Among 10 crystals of space group P4/mmm, a crystal with a transverse speed of sound of 3.19 km/s, within 0.07 km/s, is sought. Calculations with PBEsol in VASP 6.6.1 are carried out for one candidate after another.

The following table lists the candidates together with their mean nearest-neighbour distance, taken from earlier calculations.

```
candidate,mean nearest-neighbour distance (Å)
NbAu3,2.8603
CsZn4Sb2As,2.8085
HgPbS2,2.8321
YScS2,2.6626
CsBe4P3,2.3487
LiFePt2,2.6048
CoRuSi2,2.4339
Sr2HfPbO6,2.2296
SrSn2PbO6,2.2004
TiTaAl2,2.8006
```

For crystals of space group P4/mmm, earlier results indicate that the transverse speed of sound mostly falls as the mean nearest-neighbour distance rises. Candidates were therefore chosen on this basis.

The calculation for the first candidate, SrSn2PbO6, yields 3.41 km/s. With the result too high, Sr2HfPbO6 is taken next, as its mean nearest-neighbour distance of 2.2296 Å is larger. It gives 3.26 km/s. The target 3.19 km/s is thereby met, so this crystal was taken as the one looked for.